# Crystals that contain silicon: search for a prescribed mean nearest-neighbour distance

Calculations with CHGNet 0.3.0 in the chgnet package are carried out on 15 crystals that contain silicon, one at a time, to find one with a mean nearest-neighbour distance of 1.7771 Å, within 0.0300 Å. Each candidate is listed below together with its mean atomic mass, which is already known.

```
candidate	structure	mean atomic mass (u)
Co3NiSi4	R3	43
TaSi2	Fddd	79
NiSi	Pnma	43
SiGe	R-3m	50
WSiO4	P-42_1m	46
ZnSiO3	C2/m	28
TaVMoSi6	P2	55
Lu2Si2O7	C2/m	47
TiSiO4	Cmmm	23
Si3GeSnC3	Pm	39
SiO2	P4_32_12	20
Pd4SiGe3	P2_1/m	84
CePtSi2	Cmcm	98
VPtSi	P6_3/mmc	91
ZrHfTi2Si4Ge4	C2	64
```

Among crystals that contain silicon, a higher mean atomic mass has mostly been found together with a larger mean nearest-neighbour distance in earlier results, and the search is directed accordingly.

For TaSi2, the first crystal considered, the calculation gives 2.5492 Å.

This is too high, so a crystal with a lower mean atomic mass is chosen next: ZnSiO3, with a mean atomic mass of 28 u. It gives 1.7833 Å.

The value agrees with the target of 1.7771 Å within the tolerance, so this crystal is the one being looked for.